The task is to find, among 11 crystals of three elements, one whose formation energy is -2.14 eV/atom within 0.08 eV/atom. Calculations use MS2 in VASP 6.6.1, one crystal at a time. Known volume per atom of the candidates, from earlier calculations, is listed below.

| candidate | structure | volume per atom (Å³) |
|---|---|---|
| Hg3PbTe4 | Pm-3m | 28.6 |
| Li6MgCl8 | Fm-3m | 17.7 |
| Ca3GeN | Pm-3m | 21.8 |
| VWO4 | I-4m2 | 10.3 |
| SrPd2Sb2 | I4/mmm | 23.3 |
| ThCu2H2 | P6/mmm | 11.9 |
| NbWO4 | I-4m2 | 11.3 |
| Pt3Ru3W2 | P-6m2 | 14.2 |
| Ta2AlRu3 | P4/mmm | 14.7 |
| TaWO4 | I-4m2 | 11.2 |
| NaNbO3 | cubic perovskite | 12.7 |

Earlier results for crystals of three elements show that those with a larger volume per atom mostly have a higher formation energy. This guides the choice here. The search starts with ThCu2H2, which gives -0.26 eV/atom. That is too high, so a crystal with a smaller volume per atom is next: TaWO4, at 11.2 Å³. It gives -2.25 eV/atom. The result falls short, so the search moves to a larger volume per atom: NbWO4 (11.3 Å³) yields -2.15 eV/atom. This is the crystal the search was for, and no further candidate is checked.